### Mg5ZnO6 (C2/m): the biaxial strain in the (001) plane required for a given mean nearest-neighbour distance

For Mg5ZnO6 (C2/m), the biaxial strain in the (001) plane was sought at which the mean nearest-neighbour distance equals 2.092 Å, within 0.003 Å. The answer was obtained from rigid-ion Morse calculations in LAMMPS. Only -3, -2, -1 and 0 % are available as settings for these runs.

The first run, at 0 %, gave 2.107 Å. Because the result so far was too high and stretching a crystal usually moves its atoms apart, -1 % was chosen next. It gave 2.090 Å. This lies within the tolerance, and the search was stopped after two runs. An interpolation between the runs places exactly 2.092 Å at about -0.88 %.